For Cs2O (R-3m), the volume per atom should be 30.966 Å³, within 0.200 Å³. Which pressure gives this? r2SCAN calculations in GPAW are used to find out. The available settings are 0, 0.5, 1 and 1.5 GPa, and no others.

Start at 0 GPa. The result is 34.331 Å³. The result is too high. Recall that pressure lowers the volume per atom. We therefore try 1 GPa and get 31.693 Å³. A linear estimate from the last two runs gives about 1.28 GPa. The closest setting we can use is 1.5 GPa. The result is 30.882 Å³. This meets the target 30.966 Å³. No further runs are needed.